### LuYAl2O6 (P4/mmm): setting the mean nearest-neighbour distance by changing the pressure

This search looks for the pressure at which the mean nearest-neighbour distance of LuYAl2O6 (P4/mmm) comes to 1.9540 Å, within 0.0020 Å. Each run uses PBE in CP2K. Only the values 0, 4, 8 and 16 GPa can be sampled in the calculations.

The first run, at 0 GPa, gives 1.9994 Å.

The value so far is too high. We know that pressure usually brings the atoms closer together. The next run therefore used 4 GPa. It gave 1.9869 Å.

A linear estimate from the last two runs puts the target near 14.5 GPa. The closest setting is 16 GPa. It gives 1.9545 Å.

At 16 GPa, the value is 1.9545 Å. This meets the target of 1.9540 Å. The search took three runs.